# Matching a wanted ionisation energy across films with (110) faces that contain oxygen

The task: find one of 10 films with (110) faces that contain oxygen whose ionisation energy is 7.5 eV, within 0.1 eV. We calculate candidates one by one with PBE in GPAW 26.7.0. The table below shows the band gap for each candidate, taken from earlier calculations.

```
candidate       crystal structure    film  band gap (eV)
CaO(110)                rock salt   5.1 Å            1.4
TaBiO4(110)              I4_1/amd   5.3 Å            3.1
ScAsO4(110)              I4_1/amd   9.7 Å            3.2
MgO(110)                rock salt  15.0 Å            2.1
ZrTiO4(110)                Pmc2_1   7.2 Å            3.4
HfSnO4(110)                I4_1md   4.8 Å            2.3
CaV2O6(110)                  C2/m   3.5 Å            2.6
HfSiO4(110)              I4_1/amd   7.0 Å            4.2
Ba2ZnMoO6(110)              Fm-3m   8.7 Å            1.6
TiSnO4(110)                I4_1md   9.5 Å            2.1
```

We draw on earlier results for films with (110) faces that contain oxygen. In these, a larger band gap mostly means a higher ionisation energy. That steers the choice.

1. The first candidate is Ba2ZnMoO6(110). Its ionisation energy comes out as 5.4 eV.
2. Below the target. Next comes CaV2O6(110), with a larger band gap of 2.6 eV. It gives 7.0 eV.
3. The linear estimate gives a band gap of about 2.9 eV. Of the crystals left, TaBiO4(110) lies nearest, at 3.1 eV. We get 7.5 eV.

This is the crystal we are looking for, so the search ends.